Volume per atom as a selection criterion for crystals that contain lanthanum

Among 11 crystals that contain lanthanum, which one has a volume per atom of 18.4 Å³, to within 0.6 Å³? Candidates are calculated one after the other with LDA in VASP.

The known values of mean atomic mass for the candidates are given below.

```
candidate  structure  mean atomic mass (u)
LaAl2BiO6      I-42m                  49.8
LaPd2Sb2      P4/nmm                 119.1
Sr2LaNbO6       Amm2                  50.3
LaYBi2Se4     P4/mmm                 120.2
La2TiNbO7       Ama2                  48.2
LaTiSi        I4_1md                  71.6
La2O3            R-3                  65.2
LaPd2As2      I4/mmm                 100.3
LaLuAl2O6      I-42m                  46.4
LaMgScO4        I4mm                  38.9
LaZn3As2P      P-6m2                  73.7
```

Previous calculations on crystals that contain lanthanum show a tendency for the volume per atom to be larger when the mean atomic mass is higher. This tendency informs the choice of the next candidate.

The first calculation is carried out for LaYBi2Se4 and yields a volume per atom of 26.5 Å³. Since the result exceeds the target, the next candidate should have a lower mean atomic mass. LaZn3As2P, at 73.7 u, is selected and yields 26.7 Å³. Contrary to expectation, the result for LaZn3As2P is further from the target. The mean atomic mass alone does not account for the behaviour, and the search continues. As the result is too high, a candidate with a lower mean atomic mass is taken next. For LaMgScO4 (38.9 u), the calculation gives 11.7 Å³. The straight line through the two latest results reaches the target at a mean atomic mass near 54.4 u. Sr2LaNbO6, whose mean atomic mass of 50.3 u is the closest among those left, gives 16.7 Å³. The value lies below the target. The search therefore moves to La2O3, whose mean atomic mass of 65.2 u is higher, and obtains 18.0 Å³. This is the crystal that was sought, and the search concludes here.